Calculations with PBE, run in GPAW, can tell us at which strain along [001] under uniaxial stress the mean nearest-neighbour distance of Sc2InN3 (I4/mmm) comes to 2.2065 Å, within a tolerance of 0.0010 Å. It helps to keep in mind that the calculations cover just -2.25, -1.5, -0.75 and 0 %, and nothing beyond these settings.

A first calculation at 0 % yields 2.2316 Å.

The value so far is too high. Since stretching a crystal usually moves its atoms apart, the next setting to try is -0.75 %, on the side this points to. It gives 2.2255 Å.

That was a move in the right direction, though it fell short. Going further, to -2.25 %, gives 2.2071 Å.

With this, the target of 2.2065 Å is met within the tolerance, and no further runs are needed.

Taken together, the runs described above look like this, listed in the order they were performed.

```
strain (%)  mean nearest-neighbour distance (Å)
0                                        2.2316
-0.75                                    2.2255
-2.25                                    2.2071
```